# Picking a crystal by its mean nearest-neighbour distance: a look at crystals of space group F-43m

Out of 15 crystals of space group F-43m, which one comes to a mean nearest-neighbour distance of 2.373 Å, within 0.020 Å? We check the candidates one after another with PBEsol in the unnamed code.

To guide the search, the mean atomic mass of each candidate is listed below:

| candidate | mean atomic mass (u) |
|---|---|
| InCu4Pd | 79.2 |
| InNi2Ag | 85.0 |
| Fe3S4 | 42.3 |
| LiAlNi4Se8 | 64.3 |
| Cu4PdSn | 79.9 |
| MnAlFeAu | 83.7 |
| TiTaAlW | 109.9 |
| MnFePdSi | 61.3 |
| BaSrZrPdO6 | 51.9 |
| Cr4GaSe8 | 70.0 |
| AlAgPtRu | 107.8 |
| BaSrZrSnO6 | 53.1 |
| LiAlCo4Se8 | 64.4 |
| BaSrHfNbO6 | 59.2 |
| BaCaGaRuO6 | 44.4 |

For crystals of space group F-43m, earlier results show that mean atomic mass and mean nearest-neighbour distance tend to rise together: a higher mean atomic mass mostly means a larger mean nearest-neighbour distance. We use this to pick the next candidate.

1. First up is BaSrZrSnO6, and its mean nearest-neighbour distance is 2.226 Å.
2. The result is below the target, so we turn to a crystal with a higher mean atomic mass, namely LiAlCo4Se8 (64.4 u), which gives 2.365 Å.

That settles it: this crystal is the one we were after.